## Finding the shear strain between [110] and [001] that gives BP (zinc blende) a target mean nearest-neighbour distance

Problem: find the shear strain between [110] and [001] for which the mean nearest-neighbour distance of BP (zinc blende) is 1.9749 Å, within 0.0008 Å. Method: calculations with GFN1-xTB, carried out in tblite. The available settings are 0, +1.12, +2.25 and +3.38 %, and no other values can be run.

We start at +2.25 %. The result is 1.9697 Å. The value is below the target. With only one run, the direction is not yet known, so we try +1.12 % as well and obtain 1.9753 Å.

Since this value lies within the tolerance, no further run is needed. An interpolation between the runs places exactly 1.9749 Å at about +1.20 %.